The search covers 14 crystals of two elements and seeks a minimum direct gap of 3.902 eV, within 0.200 eV, using HSE06@PBE in GPAW 26.7.0 for one candidate after another. Before these calculations, a relaxation with PBEsol fixed the crystal structures. Each candidate comes with a known mean atomic mass, given below.

| candidate | mean atomic mass (u) |
|---|---|
| SiSn (zinc blende) | 73.40 |
| Hf3N4 (Fd-3m) | 84.50 |
| AlCl3 (R-3c) | 33.33 |
| SnO2 (P2_1) | 50.24 |
| HfO2 (Pa-3) | 70.16 |
| K2Se (antifluorite) | 52.39 |
| LiBr (rock salt) | 43.42 |
| IrF3 (R-3c) | 62.30 |
| MgS (rock salt) | 28.18 |
| BaS (rock salt) | 84.70 |
| RbO (P-62m) | 50.73 |
| LiO (P6_3/mmc) | 11.47 |
| InSe (Pnnm) | 96.90 |
| SnF2 (P2_12_12_1) | 52.24 |

For crystals of two elements, earlier results link a higher mean atomic mass to a smaller minimum direct gap in most cases. The choice of the next candidate follows this trend.

The first candidate is Hf3N4. Its minimum direct gap is 2.202 eV. That is too low, so the next candidate has a lower mean atomic mass: IrF3, with a mean atomic mass of 62.30 u. It gives 3.103 eV. A straight line through the last two results reaches the target at a mean atomic mass near 42.61 u. Nearest among those left is LiBr (43.42 u), with a result of 6.294 eV. By a linear estimate, the target corresponds to a mean atomic mass of about 57.57 u. Of the candidates left, K2Se with 52.39 u comes closest and returns 3.154 eV. A linear estimate from the last two results places the target near a mean atomic mass of 50.25 u. The closest candidate left is SnO2, at 50.24 u, which yields 3.727 eV. This crystal meets the target of 3.902 eV, so no further candidate follows.